At which biaxial strain in the (0001) plane does Ga3InSe3S (P3m1) reach a density of 4.76 g/cm³, within 0.01 g/cm³? We answer that by running rev-vdW-DF2 calculations in VASP 6.6.1. Keep in mind that the choices are -1, 0, +1 and +2 %. We can't do a run at any other setting.

The first run, at 0 %, gives 4.88 g/cm³.

We know that stretching a crystal usually lowers its density. With the current value too high, the sensible next step is +1 %, and that gives 4.81 g/cm³.

If you draw a straight line through the last two points, it reaches the target near +1.7 %. So we go to +2 %, the closest available, and get 4.75 g/cm³.

This is close enough to 4.76 g/cm³, within the tolerance, so the search is done after three runs.